### Finding the strain along [11-20] under uniaxial stress that gives AlInAsP (P3m1) a chosen minimum direct gap

The question here is at which strain along [11-20] under uniaxial stress the minimum direct gap of AlInAsP (P3m1) reaches 0.507 eV, to within 0.010 eV. We answer it with PBE calculations in VASP. Runs were not possible at arbitrary settings. We could use 0, +1.5, +3 and +4.5 % and no others.

The first run, at 0 %, gives 0.634 eV. We started at the edge of the range of settings. That result was too high, which left only the settings on one side as candidates. Of these, +1.5 % came next, with a result of 0.569 eV. A linear estimate from the last two runs puts the target at roughly +2.9 %. The nearest setting available is +3 %, and the run there yields 0.501 eV. This result meets the target within the tolerance, so we stopped the search at this point.